# Finding the thickness of a film with (11-20) faces at which AlBN2 (P3m1) has a given surface energy

The task is to find the thickness of a film with (11-20) faces at which AlBN2 (P3m1) has a surface energy of 1.00 J/m². A deviation of 0.04 J/m² is allowed. Each run is a calculation with PBEsol, done in VASP. The runs can be done at 4.3, 7.1, 10 and 12.8 Å. No other settings are possible.

First, a run at 4.3 Å. This gives 1.61 J/m². Step 2. The value from the first run is too high. That run used an end setting, so all remaining settings lie on one side of it. We take 10 Å next. The result is 1.03 J/m². This meets the target of 1.00 J/m² within the tolerance. The search took two runs.